Searching bismuth-doped crystals for a target maximum gap near the Fermi level

Which of 11 bismuth-doped crystals has a maximum gap near the Fermi level of 2.3 eV, to within 0.1 eV? We calculate the maximum gap near the Fermi level one candidate at a time with HSE06 in the unnamed code.

Earlier calculations give the distance to the site's neighbours for every candidate, as listed here.

```
candidate   crystal structure                             defect  mean distance to neighbours (Å)
CaTiGeO5                 C2/c         Bi-doped, cell of 32 atoms                            2.072
GaN                  wurtzite         Bi-doped, cell of 36 atoms                            2.273
Si                       Cmcm         Bi-doped, cell of 60 atoms                            2.653
MgSiO3                   C2/c         Bi-doped, cell of 40 atoms                            2.078
Cu2ZnSnS4                 I-4         Bi-doped, cell of 40 atoms                            2.600
Sn3TeSe8                    –  Bi-doped, sheet, cell of 36 atoms                            2.923
CdGeP2                  I-42d         Bi-doped, cell of 40 atoms                            2.659
AlAgTe2                 I-42d         Bi-doped, cell of 32 atoms                            2.811
Ta2O5                    C2/c         Bi-doped, cell of 28 atoms                            2.072
Sn2PbTeSe2               P2_1         Bi-doped, cell of 24 atoms                            3.189
SiN2                     Pa-3         Bi-doped, cell of 48 atoms                            2.177
```

For bismuth-doped crystals, earlier results suggest that as the distance to the site's neighbours rises, the maximum gap near the Fermi level tends to fall. That helps in choosing which candidate to try.

We start with Bi-doped MgSiO3, which gives 3.1 eV. We need a lower value, so we choose Bi-doped GaN with its larger distance to the site's neighbours of 2.273 Å. It gives 1.7 eV. From the last two results, a linear estimate suggests a distance to the site's neighbours of about 2.189 Å. We take Bi-doped SiN2, the nearest remaining crystal at 2.177 Å, and get 2.3 eV. The search ends here, since this crystal is the one sought.